Li3Fe3PdO8 (R-3m): finding the biaxial strain in the (0001) plane that gives the wanted mean nearest-neighbour distance

We look for the biaxial strain in the (0001) plane at which the mean nearest-neighbour distance of Li3Fe3PdO8 (R-3m) reaches 2.050 Å, within 0.001 Å, and answer this with r2SCAN calculations in VASP. We restrict the search to -1.6, -0.8, 0, +0.8 and +1.6 %, since the setup allows runs at these settings only.

We begin with a run at 0 %, which gives 2.044 Å.
The last run leaves the value too low. It is known that stretching a crystal usually moves its atoms apart. Accordingly, the next run takes +0.8 %, giving 2.050 Å.
That meets the tolerance, and the search for 2.050 Å ends here.